Here we look for a biaxial strain in the (001) plane that brings the minimum direct gap of K2LiVS4 (Fddd) to 1.739 eV. The tolerance is 0.008 eV. The runs use r2SCAN+rVV10 in VASP. The structures used here come from an earlier relaxation with PBEsol. The calculations can be done at -2, -1, 0, +1 and +2 %. No other settings are available.

The first run, at 0 %, gives 1.782 eV. The result is too high. To see which way to go, we need a second run. At +1 % we get 1.820 eV. A straight line through the last two runs reaches the target at about −1.1 %. The nearest available setting is −1 %. It gives 1.740 eV. Target met: −1 % gives 1.740 eV. In total we made three runs.